# Search over share of In replaced by Al for a target mean nearest-neighbour distance of In2O3 (R-3c)

Calculations with LDA in ABINIT are used to find the share of In replaced by Al at which the mean nearest-neighbour distance of In2O3 (R-3c) comes to 2.1090 Å, within 0.0100 Å. For this question, results can be obtained at 0, 25, 50, 75 and 100 % only.

A first run was made at 75 %, giving 1.8767 Å.
A second run at 50 % was needed, because the value was too low and one run alone gives no direction. It yielded 1.9128 Å.
Since the last step moved in the right direction but fell short, a run further on, at 25 %, was made and gave 1.9722 Å.
The direction of the last step was correct, but it did not go far enough. At 0 %, further on, 2.1074 Å was obtained.
As the target is reached within the tolerance, the search is stopped. Four runs were made in all.